**Setting the biaxial strain in the (001) plane to obtain a given volume per atom for Al3InO6 (Cm)**

The aim is to find the biaxial strain in the (001) plane that brings the volume per atom of Al3InO6 (Cm) to 10.191 Å³ within 0.020 Å³. We calculate this with PBEsol in VASP. We compute this quantity only at -1.6, -0.8, 0, +0.8 and +1.6 %.

The search begins at 0 %, which yields 10.017 Å³. Because stretching a crystal usually gives it more volume and the present value is too low, we choose +0.8 % as the next setting. It gives 10.104 Å³.

Drawing a straight line through the two latest results places the target at about +1.60 %. At the nearest setting, +1.6 %, we find 10.190 Å³. This run satisfies the tolerance and completes the search.